For MgZn5O6 (R3), the question is which biaxial strain in the (10-10) plane gives a density of 5.157 g/cm³ within 0.010 g/cm³. Each run is a rigid-ion Morse calculation in LAMMPS. The answer is limited to the computed settings, which are -3, -1.5, 0, +1.5 and +3 %.

The first run, at +1.5 %, gives 5.224 g/cm³.

So far the value is too high. It is known that stretching a crystal usually lowers its density. Accordingly +3 % is tried next and yields 5.152 g/cm³.

With this run the target of 5.157 g/cm³ is reached within the tolerance, after two runs in all.